The question is at which thickness of a film with (001) faces the net spin moment per atom of Co (fcc) reaches 1.82 μB, within 0.01 μB. I answer it with PBEsol calculations in Quantum ESPRESSO. My calculations are restricted to the settings 3.5, 8.8, 14 and 19.3 Å, so I cannot evaluate any value in between.

I start at 8.8 Å. The result is 1.74 μB.
With the value below the target and only one run done, I probe at 3.5 Å. The result is 1.82 μB.
With this the target is met, and I close the search after two runs.